### Which of the crystals with the zinc-blende structure reaches the wanted lattice parameter a

The aim is to find, among 12 crystals with the zinc-blende structure, one with a lattice parameter a of 5.433 Å, within 0.070 Å. Candidates are calculated one after another with r2SCAN in the unnamed code.

The candidates and their known mean atomic masses are as follows.

| candidate | mean atomic mass (u) |
|---|---|
| CuSe | 71.26 |
| GeC | 42.32 |
| NaSb | 72.38 |
| CdTe | 120.00 |
| MgTe | 75.95 |
| PtSi | 111.58 |
| NiS | 45.38 |
| ZrC | 51.62 |
| CdS | 72.23 |
| NbC | 52.46 |
| SnC | 65.36 |
| CdSe | 95.69 |

Earlier results for crystals with the zinc-blende structure show that those with a higher mean atomic mass mostly have a larger lattice parameter a. This guides the choice of the next candidate.

1. The search starts with NaSb, which gives 6.947 Å.
2. That is too high, so the next candidate has a lower mean atomic mass: GeC, with 42.32 u. It gives 4.568 Å.
3. A straight line through the last two results reaches the target at a mean atomic mass near 53.25 u. Next is NbC, closest at 52.46 u, which gives 4.832 Å.
4. Since the value is too low, CdS is chosen next for its higher mean atomic mass, 72.23 u. It gives 5.878 Å.
5. A linear estimate through the last two points gives a mean atomic mass of about 63.82 u. The nearest candidate still untried is SnC, at 65.36 u, and it gives 5.049 Å.
6. The last two results, on a straight line, point to a mean atomic mass of about 68.54 u. Among those left, CuSe is closest with 71.26 u. Its result is 5.441 Å.

This crystal is the one that was looked for, and the search ends after six runs.